Here I looked for the biaxial strain in the (001) plane that gives ReO3 (ReO3 type) a product of resistivity and mean free path of 12.88 ×10⁻¹⁶ Ω m², allowing a deviation of 0.04 ×10⁻¹⁶ Ω m². All runs used PBEsol in VASP. One thing to be aware of is that the setting cannot be varied freely. Runs are possible at -2.4, -1.2, 0 and +2.4 % and at no other values.

Starting at 0 %, the value is 13.19 ×10⁻¹⁶ Ω m².

That is too high, and one run alone does not tell which way to go, so the second run is at -2.4 %. It gives 12.70 ×10⁻¹⁶ Ω m².

Drawing a straight line through the last two results puts the target at roughly -1.5 %. The closest setting I could use is -1.2 %, and it gives 12.86 ×10⁻¹⁶ Ω m².

That is close enough to 12.88 ×10⁻¹⁶ Ω m², so no further runs were needed.